Which of 8 crystals of space group P3 has a minimum direct gap of 1.5 eV, within 0.1 eV? To answer this, we calculated the minimum direct gap of the candidates one at a time, with PBE in VASP.

The table below lists the mean nearest-neighbour distance of the candidates, taken from calculations carried out earlier.

```
candidate    mean nearest-neighbour distance (Å)
ZrSiGe2O8                                  1.718
HfSiGe2O8                                  1.716
Si5Ge7                                     2.407
SiGe2PbO8                                  1.725
K3S2O                                      2.293
Si5SnPbC5                                  2.002
BaNa2MgPNO8                                1.734
Si3GeO8                                    1.632
```

The selection was guided by the trend seen earlier for crystals of space group P3, in which a larger mean nearest-neighbour distance mostly comes with a smaller minimum direct gap.

The first candidate was BaNa2MgPNO8, whose minimum direct gap came out as 4.5 eV.

This is too high, so we turned next to a crystal with a larger mean nearest-neighbour distance, namely K3S2O, whose mean nearest-neighbour distance is 2.293 Å. It gave 1.6 eV.

The search therefore stopped with this crystal as the one being looked for.